### On the Young's modulus of crystals that contain arsenic and the choice of a crystal with a set value

To find which of 10 crystals that contain arsenic reaches a Young's modulus of 74.17 GPa to within 3.00 GPa, candidates were calculated in turn using PBEsol as implemented in VASP 6.6.1. The candidates and their mean nearest-neighbour distance, as known from earlier calculations, are set out below.

```
candidate           mean nearest-neighbour distance (Å)
Mg6SbAs3 (Cm)                                     2.677
In2AsP (Pmm2)                                     2.581
Al4As3P (P-43m)                                   2.415
KMnAs (P4/nmm)                                    2.758
Rb3As (P6_3/mmc)                                  3.495
ZnSnAs2 (R3m)                                     2.497
In2CuAsS2 (I-4m2)                                 2.430
Ga4SbAs2P (R3m)                                   2.437
RbSn2AsBr2 (P-6m2)                                3.113
ScAs (rock salt)                                  2.708
```

Among crystals that contain arsenic, a larger mean nearest-neighbour distance has in earlier results mostly gone with a lower Young's modulus, which served as a guide in choosing the next candidate.

1. The search begins with Ga4SbAs2P, which gives 93.92 GPa.
2. The result lies above the target, and the search moves to a larger mean nearest-neighbour distance. For In2AsP (2.581 Å) the calculation yields 74.31 GPa.

Its result meets the target of 74.17 GPa within the tolerance, which identifies it as the crystal sought.